The task is to identify which of 8 crystals of space group P4/mmm has a Debye temperature of 411.04 K within 8.00 K. Candidates are calculated one after another with MACE-MPA-0, using MACE 0.3.16. The mean nearest-neighbour distance of each candidate, known from earlier calculations, is listed in the following table.

| candidate | mean nearest-neighbour distance (Å) |
|---|---|
| MnCd2Cu | 2.81 |
| MnFeNi5Pd | 2.51 |
| YTiSO2 | 2.20 |
| AlInNi2 | 2.62 |
| Li6BiSb | 2.86 |
| Hf2VRh | 2.84 |
| PtIrW6 | 2.80 |
| FeGe2 | 2.47 |

Among crystals of space group P4/mmm, earlier results indicate that the Debye temperature is mostly lower where the mean nearest-neighbour distance is larger. This trend was used in selecting candidates. A first calculation is performed for MnFeNi5Pd and yields a Debye temperature of 470.54 K. This result is too high, so a crystal with a larger mean nearest-neighbour distance is taken next: PtIrW6, with a mean nearest-neighbour distance of 2.80 Å. It gives 248.23 K. Assuming a linear relation between the last two points, the target corresponds to a mean nearest-neighbour distance of roughly 2.59 Å. Among the candidates left, AlInNi2 is closest at 2.62 Å, and it yields 344.10 K. The search was concluded without a match. The mean nearest-neighbour distance required to reach 411.04 K was estimated from the preceding results and the guiding rule to lie between 2.51 Å and 2.62 Å, but none of the untried candidates has a value in that range. The nearest value, 470.54 K, was found for MnFeNi5Pd.